The question was at which share of Te replaced by P the density of states near the Fermi level of AuTe2I (Pmma) reaches 0.19 states/eV per atom, within 0.02 states/eV per atom. It was answered by calculations with PBEsol in VASP 6.6.1. No runs can be made at settings other than 0, 25, 50, 75 and 100 %.

A first run was made at 75 % and gave 0.50 states/eV per atom. Too high a value was obtained, and one run does not show which way to go. A second run at 25 % gave 0.32 states/eV per atom. Going further in the same direction, a run at 0 % was made, giving 0.20 states/eV per atom. This lies within the tolerance, and the search was stopped after three runs.